Finding the share of Br replaced by Cl at which CsRbSnBr6 (F-43m) has the wanted band gap

For CsRbSnBr6 (F-43m), the task is to tune the share of Br replaced by Cl until the band gap is 1.80 eV, within 0.06 eV. Each setting is calculated with TPSS in VASP. Before these calculations, the structures had already been relaxed with PBE. The available settings are 0, 33.3, 66.7, 83.3 and 100 %, and any answer must come from this list.

The first run, at 0 %, gives 1.58 eV. The first run already used the setting at the end of the range, and its value came out too low. Only settings on one side remain, so the next run used 66.7 %, which gave 2.26 eV.

A straight line through the last two runs reaches the target at about 22 %. The nearest setting available is 33.3 %, and it gives 1.77 eV. That meets the target of 1.80 eV within the tolerance, which ends the search after three runs.

The following table gives every run from this report, listed in the order in which it was done.

```
share replaced (%),band gap (eV)
0,1.58
66.7,2.26
33.3,1.77
```